**Searching point defects in crystals that contain iron for a target substitution energy**

The target is a substitution energy of 0.6 eV, within 0.1 eV. There are 10 point defects in crystals that contain iron to choose from. Candidates are calculated one by one, using PET-OMat-S in UPET.

The change in volume per atom of every candidate is known from earlier calculations. Here they are.

| candidate | crystal structure | defect | change in volume (%) |
|---|---|---|---|
| Fe3Sn | Fm-3m | Pb-doped, cell of 32 atoms | 0.9 |
| Fe8Co3Ni | Pm-3m | Ge-doped, cell of 24 atoms | −0.3 |
| FeCo2Si | Heusler | Sn-doped, cell of 32 atoms | 2.6 |
| Fe3CoNi2 | Pmmm | Zn-doped, cell of 36 atoms | 0.7 |
| Fe2Co3Ni3 | P-4m2 | Cu-doped, cell of 32 atoms | 0.1 |
| FePd | R-3m | Ru-doped, cell of 32 atoms | 0.4 |
| FeNi6Pt | P4/mmm | Ag-doped, cell of 32 atoms | 0.3 |
| ScTaFe2 | Heusler | Al-doped, cell of 32 atoms | 1.4 |
| Fe5SiB2 | I4/mcm | Co-doped, cell of 32 atoms | −0.1 |
| FeNi4Pd2Pt | P4mm | Al-doped, cell of 32 atoms | −0.7 |

Earlier results for point defects in crystals that contain iron show a trend. Those with a larger change in volume per atom mostly have a higher substitution energy. This guides the choice.

First comes Pb-doped Fe3Sn. Its result is 1.4 eV. The result is above the target. A crystal with a smaller change in volume per atom is needed. Ag-doped FeNi6Pt has a change in volume per atom of 0.3 %, and it gives 0.9 eV. The last two results define a straight line. That line meets the target at a change in volume per atom near −0.1 %. So Co-doped Fe5SiB2 is next, at −0.1 %. It yields 0.1 eV. A straight line through the last two results puts the target at a change in volume per atom of about 0.1 %. Among the crystals left, Cu-doped Fe2Co3Ni3 comes nearest, at 0.1 %. It gives 0.6 eV. This is the crystal we were looking for.